I wanted to find which of 14 crystals that contain magnesium has an elastic constant C12 of 46.2 GPa, within 4.0 GPa, calculating the elastic constant C12 for one candidate at a time with SevenNet-0 in SevenNet.

For each candidate, the formation energy from earlier calculations is as follows.

\begin{tabular}{lrr}
\hline
candidate & structure & formation energy (eV/atom) \\
\hline
Mg5HgO6 & P-6m2 & -2.19 \\
Mg5SeS4 & I4/mmm & -1.37 \\
Mg2HgSn2S5 & I4/mmm & -0.69 \\
MgGeO3 & R32 & -2.10 \\
Mg3Sb2 & P-3m1 & -0.33 \\
MgAl2N2F2 & F-43m & -1.73 \\
Mg3Bi2 & Pn-3m & -0.11 \\
Mg2SiGeO6 & R3 & -2.44 \\
MgCdNF & P3m1 & -0.96 \\
Mg3Se2S & P3m1 & -1.30 \\
Mg4SiGeO8 & P3m1 & -2.55 \\
MgCu2SiO4 & P-3m1 & -1.38 \\
MgHgO2 & R-3m & -1.51 \\
MgGeO2 & R-3m & -1.57 \\
\hline
\end{tabular}

I guide the choice by a trend seen in earlier results for crystals that contain magnesium: those with a higher formation energy mostly have a lower elastic constant C12.

Starting candidate: Mg5SeS4, result 37.4 GPa. To bring the value up, I picked MgGeO2, with a lower formation energy (-1.57 eV/atom), and got 51.7 GPa. From a straight line through the last two results, the target lies at a formation energy of about -1.49 eV/atom. The run for MgHgO2, the nearest remaining candidate at -1.51 eV/atom, gave 45.6 GPa. This crystal is the one I was looking for.